Goal: the share of Te replaced by S at which the volume per atom of SrTe (rock salt) reaches 26.854 Å³, within 0.500 Å³. Calculations use PBEsol in VASP. Calculations can be done for 0, 25, 50, 75 and 100 % and for no other settings.

First setting 0 %. The value comes out as 36.173 Å³.

Run one was at an extreme setting. The value was above the target. Only one direction is left to search. 25 % was tried next. Result: 34.033 Å³.

Right direction, too short a step. Next: 50 %. Result: 31.745 Å³.

The change was in the right direction. A further step to 75 % gives 29.298 Å³.

A straight line through the last two runs reaches the target at about 100 %. The nearest available setting is 100 %. It gives 26.687 Å³.

The target was 26.854 Å³. This result is within the tolerance. No further runs are needed.